This memo tracks a search through 8 crystals of space group P6_3mc for a minimum direct gap of 3.4 eV, within 0.1 eV. Each candidate is run separately with PW91 in FLEUR. The crystal structures had been relaxed beforehand with PBEsol. The table gives the mean atomic mass of each candidate, which is known in advance.

```
candidate	mean atomic mass (u)
TiSiC2	25
CdHgS2	94
ZnS	49
ZrSiC2	36
SiC	20
SnC	65
HfSiC2	58
SiGe	50
```

Among crystals of space group P6_3mc, those with a higher mean atomic mass mostly have a smaller minimum direct gap, judging by earlier results. That shapes which candidate we try.

The first candidate is HfSiC2, and its minimum direct gap comes out at 1.1 eV. We fell short, so the next pick has a lower mean atomic mass. That is SiC, with 20 u, giving 3.4 eV. So this is the one, and the search ends here.